Here the question is which of 10 crystals that contain boron reaches a band gap of 0.609 eV, within 0.040 eV. The candidates are calculated with r2SCAN in VASP, one at a time. These calculations start from structures that had been relaxed with rev-vdW-DF2, not with the method used for the values themselves.

Each candidate's mean atomic mass is known in advance. The values are as follows.

```
candidate  structure  mean atomic mass (u)
AlBN2           Pmma                  16.5
AlBSbN          Pmm2                  43.4
GaB5P2N4          Cm                  20.1
In3B5N8         Pmm2                  31.9
AlB5P2N4          Cm                  16.6
B2SbN          P-6m2                  39.3
GaBSbN          Pmm2                  54.1
B2AsN           P3m1                  27.6
AlB3P4          Pmm2                  22.9
InBSbN          Pmm2                  65.3
```

Since earlier results for crystals that contain boron show that a higher mean atomic mass mostly goes with a smaller band gap, we can use the mean atomic mass to guide the choice.

1. Our first choice is InBSbN, and its band gap turns out to be 0.000 eV.
2. Below the target: a lower mean atomic mass is needed, and GaBSbN, at 54.1 u, gives 0.000 eV.
3. That is too low, so the next candidate should have a lower mean atomic mass: AlBSbN, at 43.4 u. It gives 0.000 eV.
4. As the value falls short of the target, a crystal with a lower mean atomic mass is chosen next. This is In3B5N8, at 31.9 u, and the result is 0.593 eV.

This crystal therefore meets the target, and the search stops after four runs.